At which pressure does the volume per atom of Zn3AsP (Cmme) reach 16.143 Å³, within 0.100 Å³? Calculations with PET-OMAD-S in UPET answer this. No setting other than 0, 4, 8 and 16 GPa can be run.

The first run, at 0 GPa, gives 18.817 Å³. The value so far is too high. Since pressure lowers the volume per atom, the next setting is 8 GPa, which gives 17.239 Å³. From a straight line through the last two runs, the estimate is 13.6 GPa. The run at 16 GPa, nearest to it, gives 16.169 Å³. This lies close enough to the target of 16.143 Å³, and the search is complete after three runs.